We search 12 crystals that contain antimony for one with a density of 5.708 g/cm³, give or take 0.100 g/cm³, running PBEsol in VASP for one candidate at a time.

Each candidate comes with a known mean atomic mass, as follows:

| candidate | mean atomic mass (u) |
|---|---|
| In4Sb2PN (Pmm2) | 93.5 |
| Bi4Sb3As (R3m) | 159.5 |
| AlSbO4 (P3_221) | 35.5 |
| NbSbF (R3m) | 77.9 |
| Sc2Hg3Sb4 (P-43m) | 131.0 |
| Al3BSb4 (P-43m) | 72.3 |
| GeBiSbTe4 (R3m) | 130.5 |
| AlGa3Sb2As2 (P3m1) | 78.7 |
| BaMnSbF (P4/nmm) | 83.3 |
| Al8Sb7As (Fmm2) | 71.4 |
| Al6SbAsP4 (Pm) | 40.2 |
| AlGa5Sb6 (Cm) | 92.2 |

The choice follows a trend from earlier results: in crystals that contain antimony, the mean atomic mass and density mostly rise together, so a higher mean atomic mass points to a higher density.

Bi4Sb3As goes first, with a density of 8.455 g/cm³.

That is too high, so we move to a crystal with a lower mean atomic mass: In4Sb2PN, at 93.5 u. It gives 5.862 g/cm³.

A straight line through the last two results puts the target at a mean atomic mass of about 89.6 u. Of the candidates left, AlGa5Sb6 comes nearest (92.2 u) and gives 5.336 g/cm³.

The search ends with no match after three runs. Judging by the results and the guiding rule, the wanted mean atomic mass lies between 92.2 u and 93.5 u, but the untried candidates offer nothing there. The best result remains 5.862 g/cm³ for In4Sb2PN.